# Searching crystals of three elements for a chosen effective electron mass

Using r2SCAN+D3(BJ) in VASP 6.6.1, we will calculate the effective electron mass of 12 crystals of three elements one by one until we find one at 0.54 mₑ, allowing a deviation of 0.01 mₑ. One detail to keep in mind is that the crystal structures were relaxed with PBE+D3(BJ) before these calculations were made.

The table below collects the band gap for all candidates, known from earlier calculations.

| candidate | structure | band gap (eV) |
|---|---|---|
| Hg2PbI6 | R3m | 1.3 |
| ZnSn3O4 | P4mm | 1.2 |
| In4Se3S | R3m | 0.6 |
| Zn2AsI | R3m | 0.8 |
| Cd2PbI6 | R3m | 2.2 |
| BiSb3S6 | R3m | 0.4 |
| Sn3Se5S | R3 | 0.7 |
| Ge2CO2 | I-4m2 | 1.9 |
| Sb4Se5S | Pmn2_1 | 1.0 |
| BiSbI6 | R3 | 2.4 |
| MgSn3O4 | P4mm | 1.1 |
| Sb8SeS11 | Pm | 1.3 |

What do earlier results for crystals of three elements tell us? Mostly, a larger band gap goes together with a larger effective electron mass, and we will let this guide the choice. As a first try, Sb8SeS11 gives 0.47 mₑ. Because the result is too low, we choose Ge2CO2, whose band gap of 1.9 eV is larger. Its result is 0.29 mₑ. Contrary to expectation, Ge2CO2 moved the result away from the target. The band gap alone does not decide the outcome, and the search goes on. Because the result is too low, we choose BiSbI6, whose band gap of 2.4 eV is larger. Its result is 0.54 mₑ. That value is close enough to the target of 0.54 mₑ, and this crystal is the one the search was after. It took three runs.